**Selecting a crystal by mean nearest-neighbour distance among crystals that contain antimony**

Target: a mean nearest-neighbour distance of 3.0254 Å within 0.0200 Å. Candidates: 15 crystals that contain antimony. Calculations: PET-MAD-S 1.6+D3(BJ), UPET, one at a time. Candidates and their known mean atomic mass:

| candidate | mean atomic mass (u) |
|---|---|
| AlGa3Sb4 (P-43m) | 90 |
| Cs2AgSbBr6 (Fm-3m) | 97 |
| SrSbSe2F (P4/nmm) | 77 |
| AlGa4Sb3As2 (Cm) | 82 |
| Al4SbP3 (R3m) | 40 |
| GaInSbP (Pmm2) | 84 |
| Al4SbP3 (Amm2) | 40 |
| In4SbAsP2 (Pmm2) | 90 |
| Al5GaSb3As3 (Pm) | 66 |
| AlB5Sb6 (Amm2) | 68 |
| ScSbTe2Se (R3m) | 100 |
| Bi2Sb2Te5S (Pm) | 133 |
| BiSbTe3 (C2/m) | 143 |
| BiSbS2I2 (Pmc2_1) | 108 |
| AlGa3Sb4 (Pmm2) | 90 |

Trend for crystals that contain antimony from earlier results: higher mean atomic mass, mostly larger mean nearest-neighbour distance. The candidates are chosen accordingly.

First, AlGa3Sb4 (Pmm2). Result: 2.6454 Å.

Below the target, so the choice moves to a higher mean atomic mass. Bi2Sb2Te5S (133 u) gives 2.9424 Å.

The result falls short of the target. Next: BiSbTe3, whose mean atomic mass is higher (143 u). Result: 3.0105 Å.

This meets the target of 3.0254 Å, so the search ends with this crystal.